Using LDA (VWN) in FLEUR, we calculate the minimum direct gap of 11 crystals of two elements one at a time until we find one that reaches 4.255 eV within 0.100 eV. All crystal structures had first been relaxed with rVV10, and the calculations were then carried out on those structures. The table below lists the mean atomic mass of every candidate, which is known in advance.

```
candidate          mean atomic mass (u)
PbBr2 (CdI2 type)                 122.3
GeSe (Pnma)                        75.8
MoSe2 (P6_3/mmc)                   84.6
WSe2 (P6_3/mmc)                   113.9
BN (rock salt)                     12.4
BN (P-6m2)                         12.4
BN (P6_3/mmc)                      12.4
GaN (P6_3/mmc)                     41.9
CdI2 (R-3m)                       122.1
WS2 (P6_3/mmc)                     82.7
BN (Fmm2)                          12.4
```

Earlier results for crystals of two elements show that those with a higher mean atomic mass mostly have a smaller minimum direct gap, and this guides our choice among the candidates. We start with GaN, whose minimum direct gap comes out as 1.580 eV. As the last result is too low, we pick BN (P-6m2), whose mean atomic mass of 12.4 u is lower, and find 4.293 eV. That falls within the tolerance, so the search ends here with this crystal after two runs.